Which of 10 crystals that contain titanium has a shear modulus of 80 GPa, to within 4 GPa? To answer this, candidates are calculated one after another with PET-MAD-S 1.6, using UPET 0.3.1.

Earlier calculations provide the formation energy for every candidate, as set out in the following table.

```
candidate           formation energy (eV/atom)
Hf2Ti2Si3Ge (Pm)                        -0.770
Hf3Ti3Si4 (Amm2)                        -0.799
HfTiTaN3 (P3m1)                         -1.648
TiCu4W3 (I4mm)                           0.216
HfTi5CN5 (Cm)                           -1.846
Ti3MoC4 (I4/mmm)                        -0.835
Sc2TiAgN4 (P-6m2)                       -1.225
TiTa3C3 (R3m)                           -0.795
Zr2HfTi2N5 (R-3m)                       -1.941
Ti3Nb3Al2C4 (P3m1)                      -0.830
```

Earlier results for crystals that contain titanium show that those with a higher formation energy mostly have a lower shear modulus, and this guides the choice of candidates. The first candidate is Ti3Nb3Al2C4, whose shear modulus comes out as 134 GPa. Since the value exceeds the target, the next candidate was chosen with a higher formation energy. This is Hf2Ti2Si3Ge, at -0.770 eV/atom, and the result was 87 GPa. Because the result is too high, a candidate with a higher formation energy followed, namely TiCu4W3 with 0.216 eV/atom. The calculated value is 64 GPa. The search has concluded without a match. On the basis of the results so far and the rule that guided the search, the wanted crystal should have a formation energy between -0.770 eV/atom and 0.216 eV/atom, but none of the untried candidates falls in that interval. The closest result was that of Hf2Ti2Si3Ge, at 87 GPa.